## Setting the density of states near the Fermi level of MnCoNi2 (Pmmm) by adjusting the biaxial strain in the (001) plane

At which biaxial strain in the (001) plane does MnCoNi2 (Pmmm) attain a density of states near the Fermi level of 1.32 states/eV per atom within 0.01 states/eV per atom? I address this question with PBEsol in VASP 6.6.1. Calculations were feasible at -2.4, -1.6, -0.8 and 0 % and at no other setting.

At -0.8 %, the first calculation yields 1.26 states/eV per atom.

The value lies below the target. With only one point I cannot tell the direction, so I try 0 % next and obtain 1.22 states/eV per atom.

The previous step led away from the target. A run on the other side, at -1.6 %, yields 1.30 states/eV per atom.

The last step helped but did not go far enough. A run further on, at -2.4 %, yields 1.35 states/eV per atom.

The search ended without a match. Between the adjacent settings -2.4 % and -1.6 %, the result passes through 1.32 states/eV per atom, but neither run falls within the tolerance. Of the two, -1.6 % comes closest with 1.30 states/eV per atom. Interpolating linearly, I estimate that the target corresponds to about -1.92 %.